Among 15 crystals of space group Pmm2 that contain silicon, we search for one whose density is 6.052 g/cm³ within 0.200 g/cm³. The candidates are calculated one by one with r2SCAN, using GPAW 26.7.0.

The mean atomic mass is known beforehand for all candidates and is given in the following table.

```
candidate     mean atomic mass (u)
Zr3Hf2Ti3Si8                    62
Ti3WSi4                         55
TiTaSi2                         71
ZrHfV2Si4                       60
ZrHfTa2Si4                      93
SnGeSiC                         58
TaSiSnC                         85
Ti2WMoSi4                       61
ZrNbV2Si4                       50
Si5Ge3                          45
Si11C                           27
TaSiC2                          58
ZrSiSnC                         63
HfTiMo2Si4                      66
HfMoSi2                         83
```

Among crystals of space group Pmm2 that contain silicon, a higher mean atomic mass mostly goes with a higher density, according to earlier results. This guided which candidate to try next.

We start with Ti2WMoSi4, which gives 6.909 g/cm³. To bring the value down, we take Ti3WSi4, which has a lower mean atomic mass (55 u). This gives 6.179 g/cm³. This crystal therefore meets the requirement, which completes the search after two runs.